Which pressure brings the mean nearest-neighbour distance of CaMg2Bi2 (P-3m1) to 2.9443 Å? We accept results within 0.0040 Å. Each run is done with ABINIT at the PBEsol level. Runs can be done at 0, 1, 2 and 4 GPa and nowhere else. Any answer has to come from one of these settings.

We start at 0 GPa. The result is 2.9873 Å. So far the result is too high. From physics, pressure usually brings the atoms closer together. The next setting is chosen on the side this points to. 1 GPa gives 2.9658 Å. A straight line through the last two runs reaches the target at about 2.0 GPa. The nearest available setting is 2 GPa, which gives 2.9461 Å. At 2 GPa, the result of 2.9461 Å is close enough to 2.9443 Å. We stop here after three runs.